Exercise: at which pressure does the mean nearest-neighbour distance of CdP2 (Pna2_1) reach 2.2821 Å, within 0.0020 Å? We answer this with PBEsol calculations in GPAW 26.7.0. Consider only 0, 1, 2, 3 and 4 GPa, since runs at any other setting are not possible here.

At 0 GPa, the calculation yields 2.2920 Å. With the value too high, the next setting is chosen on the side indicated by the fact that pressure usually brings the atoms closer together. This is 2 GPa, and the result is 2.2737 Å.

Drawing a straight line through the last two results puts the target near 1.1 GPa. The closest setting available is 1 GPa. It gives 2.2826 Å. Since this agrees with the target 2.2821 Å within the tolerance, the search stops here.

All runs are tabulated below in the order performed.

```
pressure (GPa)	mean nearest-neighbour distance (Å)
0	2.2920
2	2.2737
1	2.2826
```